Our aim was to locate the biaxial strain in the (001) plane at which GaAgHg2Te4 (I-42m) has a mean nearest-neighbour distance of 2.709 Å, allowing a deviation of 0.001 Å, and we did this through a series of mBEEF calculations in VASP 6.6.1. Our runs are restricted to -2.25, -1.5, -0.75 and 0 %, which means any answer must come from among these points.

The search opened with a run at -2.25 %, which gave 2.698 Å. The value obtained so far was too low, and since stretching a crystal usually moves its atoms apart, the search moved to -1.5 %, which gave 2.703 Å. A linear estimate from the latest two points places the target at roughly -0.60 %, and the run at the nearest setting, -0.75 %, returned 2.709 Å. The result matches the target of 2.709 Å within the tolerance, and with three runs made the search was finished.